### Determination of the biaxial strain in the (001) plane that yields a prescribed band gap in Si5GeN8 (Cc)

At which biaxial strain in the (001) plane does the band gap of Si5GeN8 (Cc) come to 5.05 eV, within 0.03 eV? This is determined below with r2SCAN in VASP 6.6.1. The settings considered here are restricted to -1, 0, +1 and +2 %.

The first run, at 0 %, yields 4.85 eV.

The result falls short of the target. A second run, at +1 %, is needed to establish the direction, and it gives 4.64 eV.

From a straight line through the two most recent results, the target is expected at about -1.0 %. The run is made at -1 %, the nearest available setting, and gives 5.04 eV.

The target is thus reached within the tolerance, and the search was completed after three runs.